At which biaxial strain in the (0001) plane does the density of Si3Ge2C (P3m1) come to 3.749 g/cm³, within 0.009 g/cm³? I settle this with PBEsol calculations in VASP. I can run the calculations only at the following settings: 0, +1, +2 and +3 %.

The first run, at +3 %, gives 3.684 g/cm³. The result so far is too low. Since stretching a crystal usually lowers its density, I move to +2 %, which gives 3.744 g/cm³. This is within the tolerance, so I stop here.